Calculations with PET-MAD-S 1.6, run in UPET, are used to find the biaxial strain in the (10-10) plane at which AlInS3 (P6_3/mmc) has a strain normal to the plane of 0.98 % to within 0.20 %. Calculations are restricted to -2, -1, +1 and +2 %, with no values in between.

First run: −2.13 % at +2 %. With the result too low and given that a crystal that is stretched in a plane usually gets thinner across it, the search moves to +1 %: −1.08 %.

By a linear estimate the target lies at about −1.0 %. The nearest setting is −1 %, and it returns 1.10 %. The result is close enough to the target, and no further runs are needed.